The task: find, among 15 zirconium-doped crystals, a crystal whose substitution energy equals −0.5 eV to within 0.1 eV. MACE-MPA-0 calculations in MACE handle one candidate at a time. Earlier calculations supply the change in volume per atom for all candidates. We list them in the table below.

| candidate | crystal structure | defect | change in volume (%) |
|---|---|---|---|
| ScTaB4 | Pmmm | Zr-doped, cell of 24 atoms | 0.89 |
| YC2 | I4/mmm | Zr-doped, cell of 24 atoms | −2.71 |
| LaBi2 | Cmce | Zr-doped, cell of 24 atoms | −2.06 |
| Ta | bcc | Zr-doped, cell of 32 atoms | 0.62 |
| MnB2 | P6/mmm | Zr-doped, cell of 24 atoms | 10.71 |
| Ta2GaC | P6_3/mmc | Zr-doped, cell of 32 atoms | 0.97 |
| Hf3C2N | I4/mmm | Zr-doped, cell of 30 atoms | 0.42 |
| Hf3Al2W3C4 | P3m1 | Zr-doped, cell of 48 atoms | 0.21 |
| Ti4Al3Ga | Pmmm | Zr-doped, cell of 32 atoms | 1.24 |
| HfMoC2 | P-3m1 | Zr-doped, cell of 36 atoms | 0.19 |
| LaPd2Ge2 | I4/mmm | Zr-doped, cell of 25 atoms | −2.97 |
| Nb3Ga | Pm-3n | Zr-doped, cell of 32 atoms | 0.92 |
| TiCrAlC | P6_3mc | Zr-doped, cell of 32 atoms | 1.60 |
| TiAl3 | Cu3Au type | Zr-doped, cell of 32 atoms | 1.40 |
| Ti5Se4 | I4/m | Zr-doped, cell of 27 atoms | 1.73 |

To choose candidates, we use a trend from earlier results: among zirconium-doped crystals, a larger change in volume per atom mostly comes with a lower substitution energy.

First we compute Zr-doped YC2 and find a substitution energy of 0.5 eV. Since the value is too high, we choose Zr-doped Ti5Se4, with a larger change in volume per atom of 1.73 %, and obtain 0.0 eV. We need a larger change in volume per atom and take Zr-doped MnB2, with 10.71 %. It returns −0.5 eV. With this the target −0.5 eV is reached, and this crystal is our answer. The search uses three runs.